Finding the thickness of a film with (110) faces that gives Ge2N2O (Cmc2_1) a target electron affinity

An electron affinity of 4.565 eV, within 0.008 eV, is targeted for Ge2N2O (Cmc2_1) by varying the thickness of a film with (110) faces. All runs were made in GPAW with PBEsol. Runs can only be performed at the following settings: 4.9, 9.8, 14.8 and 19.7 Å.

The initial run was done at 4.9 Å and yields 4.719 eV. The first run was made at an extreme of the available settings, and its result was too high. Only settings on one side therefore remain, so 14.8 Å was tried next. This gave 4.594 eV. Moving in the same direction, a run at 19.7 Å was made, since the last step did not go far enough. It yields 4.569 eV. This meets the target: at 19.7 Å, 4.569 eV is obtained, after three runs in total.